Calculations with PBEsol in VASP are made one candidate at a time, to find which of 10 bismuth-doped crystals has a change in volume per atom of 5.64 %, within 0.20 %.

Previous calculations supply the distance to the site's neighbours for all of the candidates, collected here.

| candidate | crystal structure | defect | mean distance to neighbours (Å) |
|---|---|---|---|
| Mn2CoNiSb2 | R3m | Bi-doped, cell of 24 atoms | 2.5607 |
| BaZrO3 | cubic perovskite | Bi-doped, cell of 40 atoms | 2.1947 |
| CaLiSb | P4/nmm | Bi-doped, +1% biaxial strain in the (001) plane, cell of 24 atoms | 3.0860 |
| Si9Ge | I-4 | Bi-doped, cell of 40 atoms | 2.6523 |
| TiO2 | P4_2/mnm | Bi-doped, cell of 24 atoms | 2.1787 |
| Si2GeN4 | Imma | Bi-doped, cell of 28 atoms | 2.1834 |
| Hf2Ti5N7 | C2/m | Bi-doped, cell of 28 atoms | 2.3354 |
| Ta2Cd2O7 | Fd-3m | Bi-doped, cell of 44 atoms | 2.3765 |
| In2CdSnAs4 | I-42m | Bi-doped, cell of 32 atoms | 2.7707 |
| La4Sb3 | I-43d | Bi-doped, cell of 28 atoms | 3.3567 |

Previous results offer a hint for bismuth-doped crystals: where the distance to the site's neighbours is larger, the change in volume per atom is mostly smaller. A calculation for Bi-doped Hf2Ti5N7 opens the search and yields 4.82 %. To bring the value up, a crystal with a smaller distance to the site's neighbours is chosen: Bi-doped TiO2, at 2.1787 Å. It gives 5.63 %. This is the crystal the search was looking for, found after two runs.